Our question is which of 12 crystals that contain cadmium has an effective electron mass equal to 0.254 mₑ, within a tolerance of 0.010 mₑ. We answer it by calculating one candidate at a time, with r2SCAN+D3(BJ) in the unnamed plane-wave code.

Before we begin, it is helpful to see the minimum direct gap of each candidate. The values in the table come from earlier calculations.

\begin{tabular}{lrr}
\hline
candidate & structure & minimum direct gap (eV) \\
\hline
Zn4Cd4SeS7 & P3m1 & 1.754 \\
ZnGa2CdCu2S6 & P1 & 0.883 \\
Cd2SiGeN4 & I-4 & 2.099 \\
Na6CdBr8 & Fm-3m & 3.980 \\
CdCl2 & P-4m2 & 3.496 \\
Sc3ZnGaCdO8 & R3m & 3.332 \\
Al2Cd2Se5 & P-3m1 & 1.081 \\
CdCl2 & R-3m & 4.376 \\
Zn3CdSe2S2 & R3m & 1.850 \\
Cd2SiSnO6 & R3 & 2.466 \\
Cd5Te2Se2S & R3m & 0.456 \\
Cd4Te2SeS & P3m1 & 0.597 \\
\hline
\end{tabular}

Among crystals that contain cadmium, a larger minimum direct gap has mostly gone together with a larger effective electron mass in earlier results. This helps us decide which candidate to try next.

A first calculation is made for Sc3ZnGaCdO8. The result is 0.342 mₑ. The result lies above the target. We therefore turn to Cd2SiSnO6, which has a smaller minimum direct gap of 2.466 eV, and obtain 0.251 mₑ. Its value matches the target of 0.254 mₑ within the tolerance, so this crystal is the one we sought.